We looked for the biaxial strain in the (0001) plane at which the density of states near the Fermi level of Re (hcp) comes to 0.750 states/eV per atom, give or take 0.006 states/eV per atom. All runs were done with PBEsol in CP2K 2026.2. Keep in mind that results exist only at -0.75, 0, +0.75 and +1.5 %.

The search begins at +1.5 %, with a result of 0.860 states/eV per atom.

An extreme setting was tried first. The value there is too high. Only one direction is left open. Setting 0 % is run next. It yields 0.777 states/eV per atom.

A straight line through the last two runs reaches the target at about -0.49 %. The nearest available setting is -0.75 %, which gives 0.749 states/eV per atom.

This lands within the tolerance around the target of 0.750 states/eV per atom, so no further runs are needed.